The task is to find the pressure that gives TaNi2 (I4/mmm) a volume per atom of 12.398 Å³ within 0.040 Å³. Each run is a PBE calculation in CP2K. Calculations can only be done at 0, 5, 10 and 15 GPa.

Starting at 0 GPa, the result is 13.182 Å³. So far the value is too high. The next setting follows from the fact that pressure lowers the volume per atom, which points to 10 GPa. Its result is 12.637 Å³. From the last two runs, a linear estimate lands at about 14.4 GPa. At 15 GPa, the closest setting available, the result is 12.404 Å³. This is close enough to 12.398 Å³, and the search ends after three runs.

The runs from the description above, listed in the order they were done:

| pressure (GPa) | volume per atom (Å³) |
|---|---|
| 0 | 13.182 |
| 10 | 12.637 |
| 15 | 12.404 |